Pressure and the lattice parameter c of BaSnSO2 (P4/mmm)

The task is to find the pressure at which the lattice parameter c of BaSnSO2 (P4/mmm) reaches 4.888 Å, within 0.010 Å. CHGNet 0.3.0 calculations in the chgnet package provide the answer. The setup permits calculations at 0, 2, 4 and 8 GPa and at no other settings.

A first calculation at 0 GPa returns 5.091 Å.

The current result is too high, and pressure usually shortens the lattice parameters. The search therefore tries 4 GPa next and obtains 4.979 Å.

From the last two runs, a linear estimate gives about 7.3 GPa. The closest setting is 8 GPa, and it gives 4.891 Å.

That meets the target of 4.888 Å within the tolerance, and the search stops.